What we set out to find was the biaxial strain in its plane that brought the mean nearest-neighbour distance of HfTeSe (single layer) to 2.733 Å within 0.001 Å, using PBEsol calculations in GPAW. Only the settings 0, +0.75, +1.5 and +3 % are admissible for the calculations.

Our first try was at 0 %, which came out at 2.722 Å. Since stretching a crystal usually moves its atoms apart, and our value was too low, we went to +1.5 % next. It came out at 2.733 Å. That was within the tolerance, so we stopped there.